The aim is to determine the biaxial strain in the (110) plane for which NaCl (rock salt) attains a density of 2.02 g/cm³, within a tolerance of 0.01 g/cm³. The calculations are carried out in SIESTA with PBE. Calculations are available only at the following settings: -1.2, 0, +1.2 and +2.4 %.

At 0 %, the initial calculation yields 2.08 g/cm³.

So far the result is too high. It is known that stretching a crystal usually lowers its density. The search therefore moves to +2.4 %, which yields 2.02 g/cm³. This is close enough to the target of 2.02 g/cm³ to satisfy the tolerance. The search therefore ends, having required two runs.